## Finding the biaxial strain in the (0001) plane at which CuAuSn2 (P-6m2) reaches a given strain normal to the plane

Calculations with MACE-MPA-0 in MACE are used to find a biaxial strain in the (0001) plane for CuAuSn2 (P-6m2). At that setting, the strain normal to the plane should equal 1.6 % within 0.1 %. Runs are possible at -1.6, -0.8, +0.8 and +1.6 %, and at no other setting.

The first setting is −0.8 %. It gives 0.7 %.

So far the result is too low. It is known that a crystal that is stretched in a plane usually gets thinner across it. The search therefore moves to −1.6 %. The value there is 1.6 %.

The result is close enough to 1.6 %. The search is complete after two runs.